## Finding the strain along [0001] under uniaxial stress that gives MgZnO2 (P3m1) a chosen band gap

Our task is to find the strain along [0001] under uniaxial stress for which the band gap of MgZnO2 (P3m1) comes to 2.455 eV, allowing a deviation of 0.006 eV. The calculations are done with PBE+U in VASP. Before these calculations, the structures had been relaxed with another method, PBEsol. The available settings are -2, -1, 0, +1 and +2 %. Any answer therefore has to be one of these values.

To start, we try 0 %, which gives 2.397 eV. The value is too low so far. Since one result says nothing about the direction, we try a second setting, -2 %, and obtain 2.451 eV. The result at -2 %, 2.451 eV, is within the tolerance, so we stop here.